Dependence of the mean nearest-neighbour distance of CuIrWMo (Pmm2) on pressure

Calculations with PET-OMat-S in UPET are used to find the pressure at which CuIrWMo (Pmm2) has a mean nearest-neighbour distance of 2.6784 Å, within 0.0030 Å. Runs are possible only at the following settings: 0, 5, 10 and 20 GPa.

A first run is made at 0 GPa and gives 2.7090 Å. The value obtained so far is too high. Since pressure usually brings the atoms closer together, 5 GPa was run next, and 2.6921 Å was obtained. A straight-line estimate through the last two points gives about 9.1 GPa. The nearest available setting is 10 GPa, and it yields 2.6769 Å. The tolerance is met, and the search is concluded after three runs.

A complete list of the runs, in the order in which they were carried out, is given below.

| pressure (GPa) | mean nearest-neighbour distance (Å) |
|---|---|
| 0 | 2.7090 |
| 5 | 2.6921 |
| 10 | 2.6769 |